Which of these 12 gallium vacancies reaches a defect formation energy of 5.9 eV, to within 0.2 eV? To find out, we run MACE-MPA-0 calculations in MACE 0.3.16, one crystal after another.

Here is the outward shift of the neighbours for each candidate, as found in earlier calculations.

| candidate | crystal structure | defect | mean outward shift of neighbours (Å) |
|---|---|---|---|
| AlGa2As2P | I-4m2 | Ga vacancy, cell of 29 atoms | −0.2 |
| GaInAsN | R3m | Ga vacancy, cell of 27 atoms | 0.2 |
| GaS | – | Ga vacancy, sheet, cell of 35 atoms | 0.1 |
| Ga3InP4 | P-43m | Ga vacancy, cell of 31 atoms | −0.1 |
| GaAs | R-3m | Ga vacancy, cell of 27 atoms | −0.1 |
| GaIn3Sb2As2 | R3m | Ga vacancy, cell of 31 atoms | −0.3 |
| GaBO3 | R-3c | Ga vacancy, cell of 39 atoms | 0.1 |
| GaAlP2 | R3m | Ga vacancy, cell of 27 atoms | −0.1 |
| AlGa4Sb5 | R3m | Ga vacancy (site 2 of 4), cell of 29 atoms | −0.3 |
| AlGaAg2S4 | I-4 | Ga vacancy, cell of 31 atoms | 0.0 |
| Ga5InN6 | Cm | Ga vacancy (site 5 of 5), cell of 35 atoms | 0.2 |
| GaInN2 | P-4m2 | Ga vacancy, cell of 31 atoms | 0.3 |

Among gallium vacancies, a larger outward shift of the neighbours has mostly gone with a higher defect formation energy in earlier results, and the search uses this to choose candidates.

First up is the Ga vacancy in GaIn3Sb2As2. The calculation gives a defect formation energy of 1.4 eV. That is too low, so we move to a crystal with a larger outward shift of the neighbours: the Ga vacancy in GaS, at 0.1 Å. It gives 2.7 eV. Too low, so we pick a candidate with a larger outward shift of the neighbours. The Ga vacancy in GaInN2 has 0.3 Å and gives 5.9 eV. That matches 5.9 eV within the tolerance, so this crystal is the one, found after three runs.